### Finding the biaxial strain in the (100) plane at which MnOF (Pnma) reaches a target volume per atom

Target: a volume per atom of 11.203 Å³ ± 0.008 Å³ for MnOF (Pnma). Runs with rev-vdW-DF2 in VASP 6.6.1 vary the biaxial strain in the (100) plane until the target is met. Runs are possible only at -1.5, -1, -0.5 and 0 %.

The first run, at 0 %, gives 11.362 Å³. The value so far is too high. Since stretching a crystal usually gives it more volume, the next run uses -0.5 %. It gives 11.303 Å³.

A straight line through the last two results puts the target at roughly -1.35 %. At -1.5 %, the nearest setting available, the value is 11.199 Å³. This meets the target of 11.203 Å³ within the tolerance, and the search stops.